The question is which of 14 crystals of space group P3m1 has a minimum optical phonon frequency of 20.8 cm⁻¹, within 4.0 cm⁻¹. The minimum optical phonon frequency is calculated with PBE in VASP 6.6.1, one candidate at a time. The following table lists the candidates with their previously known mean atomic masses.

| candidate | mean atomic mass (u) |
|---|---|
| TaVN2 | 64.98 |
| Al2InP2N | 40.79 |
| SiC3 | 16.03 |
| LiAlS2 | 24.51 |
| CdGeBiN | 102.01 |
| MgZn2CdTe4 | 97.23 |
| MgZn2O3 | 33.84 |
| Hg3SeS2 | 124.14 |
| GeSiC2 | 31.18 |
| LaBiS3 | 88.81 |
| ZnHgSeS | 94.25 |
| Ga2BiN3 | 65.07 |
| CaGaSnH | 57.38 |
| SiSn3 | 96.05 |

The choice was guided by earlier results for crystals of space group P3m1, in which a higher mean atomic mass usually accompanied a lower minimum optical phonon frequency.

For CdGeBiN, the first crystal calculated, the minimum optical phonon frequency is 48.9 cm⁻¹. The value being too high, the search turns to Hg3SeS2, which has a higher mean atomic mass (124.14 u). Its calculated value is 20.3 cm⁻¹. Its result meets the target of 20.8 cm⁻¹ within the tolerance, which identifies it as the crystal sought.